### Screening of crystals of space group I-42m that contain oxygen for a specified mean nearest-neighbour distance

The aim was to find, among 11 crystals of space group I-42m that contain oxygen, a crystal whose mean nearest-neighbour distance equals 2.2219 Å to within 0.0070 Å. Each candidate was calculated in turn using MACE-MPA-0 in MACE. The candidates and their known mean atomic masses are listed in the table below.

| candidate | mean atomic mass (u) |
|---|---|
| ScAl2InO6 | 31.0 |
| LaGa2FeO6 | 43.0 |
| BaSrHf2O6 | 67.8 |
| Zr2HfGeO8 | 46.8 |
| LaSn2O6 | 52.5 |
| LiLaTi2O6 | 33.8 |
| KLaTi2O6 | 37.0 |
| Na3NbO8 | 24.2 |
| NaLaTi2O6 | 35.4 |
| Ta3GeO8 | 62.0 |
| Zr2HfSnO8 | 50.6 |

In previous work on crystals of space group I-42m that contain oxygen, crystals with a higher mean atomic mass were found for the most part to have a larger mean nearest-neighbour distance. This observation informed the order in which candidates were examined.

Ta3GeO8 was calculated first, with a mean nearest-neighbour distance of 1.9821 Å.

The result lies below the target. The next candidate, BaSrHf2O6, has a higher mean atomic mass (67.8 u) and gave 2.2265 Å.

As the value lies within the tolerance, this is the crystal sought, found after two runs.